Problem: at which pressure does the volume per atom of CaMg2Bi2 (P-3m1) reach 28.38 Å³, within 0.10 Å³? We answer this with calculations using LDA in GPAW 26.7.0. The calculations are limited to the settings 0, 1, 2 and 4 GPa.

At 1 GPa, the calculation gives 27.75 Å³. The value so far is too low. We know that pressure lowers the volume per atom. This tells us which side to search. The next setting is 0 GPa, and it gives 28.39 Å³. This is within the tolerance. The search ends here. Interpolation between the calculated points gives about 0.02 GPa for exactly 28.38 Å³.